Adjusting the volume per atom of WC (R3m) by biaxial strain in the (0001) plane

The question for WC (R3m) is at which biaxial strain in the (0001) plane its volume per atom reaches 9.92 Å³, within 0.02 Å³. We answer it with vdW-DF-C09 calculations in SIESTA. Runs exist for -3.6, -2.4, -1.2 and 0 % and for no other settings, so the question has to be answered on this grid.

The first run, at 0 %, gives 10.41 Å³.

Our current result is too high. We know from physics that stretching a crystal usually gives it more volume. This points to -1.2 % as the next setting, and the calculation gives 10.25 Å³.

A straight line through the last two runs reaches the target at about -3.7 %. The nearest setting available is -3.6 %, which gives 9.92 Å³.

The result therefore meets the target of 9.92 Å³ within the tolerance, and we end the search.